Question: what biaxial strain in the (010) plane gives Si6GeSnO16 (C2) an effective electron mass of 0.813 mₑ, within 0.004 mₑ? Runs at several settings with PBEsol in GPAW answer it. The calculations are limited to -2, -1, 0, +1 and +2 %, and no other settings are possible.

A first calculation at -1 % gives 0.769 mₑ. The value is below the target. With a single point the direction is not yet known, so we try 0 % next and get 0.791 mₑ. Drawing a straight line through the last two points puts the target near +1.0 %. We run at +1 %, the closest setting, and get 0.812 mₑ. This is within the tolerance, so the search stops here.